The aim here is to find the thickness of a film with (001) faces at which the ionisation energy of BaCl2 (Pnma) reaches 7.00 eV, within 0.06 eV. This is done with calculations using rev-vdW-DF2 in VASP 6.6.1. For the relaxation of the crystal structures, r2SCAN was used, a different method from the one behind these values. No settings other than 4.7, 9.4, 14 and 18.7 Å can be used in the calculations.

The search starts at 18.7 Å, where the result is 6.76 eV. Since the first result was too low and it came from the setting at the very end of the range, the search had to move in the only direction left. This led to 14 Å, which gave 6.81 eV. The result is closer but still short of the target, so the next run is at 9.4 Å, further in the same direction. It gives 7.01 eV. With this value inside the tolerance, the search is finished.

All of these runs are collected in the following table, in the order they were carried out.

```
thickness (Å)  ionisation energy (eV)
18.7                             6.76
14                               6.81
9.4                              7.01
```